## Finding the biaxial strain in the (0001) plane at which Al2Ga3InAs6 (P31m) reaches a target density

The goal is a density of 4.74 g/cm³ for Al2Ga3InAs6 (P31m), within 0.01 g/cm³, by adjusting the biaxial strain in the (0001) plane. The runs below were done with PBEsol in the unnamed plane-wave code. Only the following settings can be run: -0.8, 0, +0.8 and +1.6 %.

A first run at +0.8 % comes out at 4.80 g/cm³. Here it helps to recall that stretching a crystal usually lowers its density. The value is currently too high, so the next run uses +1.6 % and gives 4.74 g/cm³. That is within tolerance of the target, so the search stops here.